We searched for the biaxial strain in the (001) plane at which the mean nearest-neighbour distance of TiFeH2 (Cmmm) equals 1.7857 Å to within 0.0020 Å. All runs used CHGNet 0.3.0 as implemented in the chgnet package. Calculations are available only at -2.4, -1.6, -0.8 and 0 %.

At -1.6 %, the first calculation gave 1.7983 Å. So far the result is too high. It is known that stretching a crystal usually moves its atoms apart. The search therefore moves to -2.4 %. There the value is 1.7847 Å. This lies within the tolerance of the target value. No further runs are needed. From interpolation between the runs, exactly 1.7857 Å corresponds to about -2.341 %.